### Locating a target volume per atom among crystals that contain tungsten

Calculations with PBE+D3(BJ) in the unnamed plane-wave code are made for one candidate at a time, to find which of 11 crystals that contain tungsten has a volume per atom of 20.534 Å³ within 0.300 Å³. Each candidate is listed below with its mean atomic mass, known in advance.

| candidate | mean atomic mass (u) |
|---|---|
| HfWSeS3 (P3m1) | 90 |
| W4TeSe7 (P3m1) | 118 |
| W2MoSnS8 (Pmm2) | 70 |
| WMoO4 (P-3m1) | 57 |
| WMoS2O2 (P-6m2) | 63 |
| ReWSe2S2 (P3m1) | 99 |
| WMoO4 (P-6m2) | 57 |
| W2Mo2SeS7 (Cm) | 72 |
| WMoSe4 (Pmma) | 99 |
| WMoSe2S2 (P3m1) | 84 |
| TaWSe2S2 (P3m1) | 98 |

Earlier results for crystals that contain tungsten indicate that a higher mean atomic mass mostly comes with a larger volume per atom, and the candidates are chosen with this in mind.

WMoSe2S2 is calculated first and yields 18.555 Å³. The value lies below the target. The next candidate, TaWSe2S2, has a higher mean atomic mass (98 u) and yields 19.334 Å³. The result falls short of the target, and a candidate with a higher mean atomic mass is therefore chosen, namely ReWSe2S2 (99 u). It yields 18.302 Å³. Contrary to the rule of thumb, ReWSe2S2 gives a value further from the target, which shows that the mean atomic mass is not the only factor. The search goes on. As the value is too low, W4TeSe7 is calculated next, its mean atomic mass being higher at 118 u. The result is 20.361 Å³. This crystal matches the target of 20.534 Å³, and the search is stopped.